**Which pressure gives Cd3Pb3B2C2 (P-6m2) the density we want?**

For Cd3Pb3B2C2 (P-6m2), which pressure gives a density of 10.2 g/cm³, within 0.1 g/cm³? I find out by running PET-OMAD-S calculations in UPET. Keep in mind that the calculations cover just 0, 4, 8, 12 and 16 GPa. Values in between were not computed.

My first run, at 0 GPa, gives 8.7 g/cm³. With the value too low, I look at what we know: pressure raises the density. This points me to 8 GPa, and that run gives 9.5 g/cm³.

A straight line through the last two runs reaches the target at about 15.0 GPa. The nearest setting available is 16 GPa, and it gives 10.2 g/cm³. That is close enough to 10.2 g/cm³, and the search ends.